Which of 13 films with (11-20) faces has a surface energy of 0.479 J/m², within 0.070 J/m²? We calculate the surface energy for one candidate at a time with PBE in the unnamed plane-wave code.

The table lists the mean nearest-neighbour distance of each candidate from earlier calculations.

```
candidate           crystal structure    film  mean nearest-neighbour distance (Å)
ZnCd3Te2Se2(11-20)               P3m1  11.1 Å                                2.639
Al2Ga2Sb3As(11-20)                R3m  10.8 Å                                2.599
InGaZnO4(11-20)                   R3m   6.7 Å                                1.958
ZrHfNbN3(11-20)                  P3m1   9.6 Å                                2.143
Cd2TeSe(11-20)                   P3m1   6.8 Å                                2.679
InN(11-20)                   wurtzite  10.7 Å                                2.140
CaSb2O6(11-20)                  P-31m   8.0 Å                                2.006
Cs2O(11-20)                      R-3m  10.7 Å                                2.705
WSiC2(11-20)                   P6_3mc   4.7 Å                                1.881
WMoN2(11-20)                     P3m1   8.8 Å                                1.993
Al2In2CoAu(11-20)                R-3m   6.3 Å                                2.513
Al4BiSbAs2(11-20)                 R3m   6.4 Å                                2.536
MgZn2O3(11-20)                   P3m1   4.9 Å                                1.905
```

Among films with (11-20) faces, a larger mean nearest-neighbour distance mostly goes with a lower surface energy. Earlier results show this, and the search uses it.

The first candidate is InGaZnO4(11-20). Its surface energy comes out as 0.931 J/m². The result is above the target. Next is ZrHfNbN3(11-20), whose mean nearest-neighbour distance is larger, at 2.143 Å. It gives 2.345 J/m². Against the rule of thumb, ZrHfNbN3(11-20) moved away from the target. Other factors than mean nearest-neighbour distance matter too. We go on. We're above the target, so we pick Cs2O(11-20), whose mean nearest-neighbour distance of 2.705 Å is larger. That gives 0.149 J/m². The last two results give a linear estimate: a mean nearest-neighbour distance of about 2.621 Å. Of the candidates left, ZnCd3Te2Se2(11-20) is closest, at 2.639 Å. It gives 0.103 J/m². ZnCd3Te2Se2(11-20) goes the wrong way. The mean nearest-neighbour distance alone does not decide the result. We continue. Since the value is too low, we move to Al2In2CoAu(11-20), which has a smaller mean nearest-neighbour distance (2.513 Å). The result is 0.967 J/m². A straight line through the last two results puts the target at a mean nearest-neighbour distance of about 2.584 Å. Among those left, Al2Ga2Sb3As(11-20) comes nearest (2.599 Å). It gives 0.468 J/m². This is the crystal the search looked for.